To establish the pressure at which the mean nearest-neighbour distance of VN (P4/nmm) equaled 2.0318 Å to within 0.0007 Å, a series of vdW-DF-cx calculations was run in SIESTA 5.4.2. Only the settings 0, 2, 4 and 8 GPa were available for the calculations.

At 0 GPa, the initial run resulted in 2.0349 Å. The next step followed from the fact that pressure usually brings the atoms closer together. Given that the value so far was too high, 2 GPa was evaluated and produced 2.0316 Å.

The result was accordingly accepted as matching the target of 2.0318 Å, and the search was stopped. Interpolated between the runs, the value of 2.0318 Å corresponded to a setting of about 1.88 GPa.